At which biaxial strain in its plane does the minimum direct gap of W2Se3S (single layer) come to 1.99 eV, within 0.01 eV? Calculations with HSE06, run in VASP, are used to answer this. Prior to these calculations, all structures had been relaxed with PBEsol. The available settings are limited to 0, +0.5, +1 and +2 %.

The first run is made at 0 %. Result: 2.25 eV. An extreme setting was used first and produced a result above the target. Only one side of the range is left to search. +0.5 % gave 2.20 eV. The last change moved toward the target without reaching it. At +1 %, further along, 2.13 eV is obtained. The last two runs, joined by a straight line, point to about +2.00 %. At +2 %, the nearest available, 1.99 eV is obtained. This result lies within the tolerance, so no further runs are needed. Total: four runs.

All runs described above are listed below in the order in which they were made.

| strain (%) | minimum direct gap (eV) |
|---|---|
| 0 | 2.25 |
| 0.5 | 2.20 |
| 1 | 2.13 |
| 2 | 1.99 |